One at a time, 8 films that contain iron are calculated with r2SCAN+rVV10 in VASP until one has a net spin moment per atom of 1.894 μB, within 0.060 μB. Relaxation of the structures was done first, with PBE. Each candidate has a known density of states near the Fermi level from earlier calculations. They are as follows.

```json
[
  {"candidate": "Fe4Co(001)", "crystal structure": "I4/mmm", "film": "21.4 Å", "DOS within 0.2 eV of the Fermi level (states/eV per atom)": 0.607},
  {"candidate": "MnFeNi4Si2(110)", "crystal structure": "–", "film": "8 Å, Fe at the surface", "DOS within 0.2 eV of the Fermi level (states/eV per atom)": 0.637},
  {"candidate": "FeCoB2(010)", "crystal structure": "Amm2", "film": "7.2 Å", "DOS within 0.2 eV of the Fermi level (states/eV per atom)": 0.589},
  {"candidate": "Fe3Ni2(001)", "crystal structure": "C2/m", "film": "16.5 Å", "DOS within 0.2 eV of the Fermi level (states/eV per atom)": 0.801},
  {"candidate": "FeGe(001)", "crystal structure": "P2_13", "film": "9.3 Å", "DOS within 0.2 eV of the Fermi level (states/eV per atom)": 0.643},
  {"candidate": "Fe3Co(110)", "crystal structure": "Fm-3m", "film": "4.0 Å", "DOS within 0.2 eV of the Fermi level (states/eV per atom)": 0.773},
  {"candidate": "Fe2As(100)", "crystal structure": "P4/nmm", "film": "3.7 Å", "DOS within 0.2 eV of the Fermi level (states/eV per atom)": 0.725},
  {"candidate": "Fe3Co2Ni(010)", "crystal structure": "Cmmm", "film": "11.7 Å", "DOS within 0.2 eV of the Fermi level (states/eV per atom)": 0.765}
]
```

Earlier results suggest a rule for films that contain iron. Those with a higher density of states near the Fermi level mostly show a larger net spin moment per atom, and the next candidate is picked accordingly. Fe3Co2Ni(010) is calculated first and gives 2.243 μB. Too high. The next candidate should have a lower density of states near the Fermi level, so FeGe(001) (0.643 states/eV per atom) is tried. It gives 1.092 μB. A straight line through the two latest results meets the target at a density of states near the Fermi level of about 0.728 states/eV per atom. Fe2As(100) (0.725 states/eV per atom) is the nearest still untried, and it gives 1.910 μB. This is the crystal in question, and the search ends.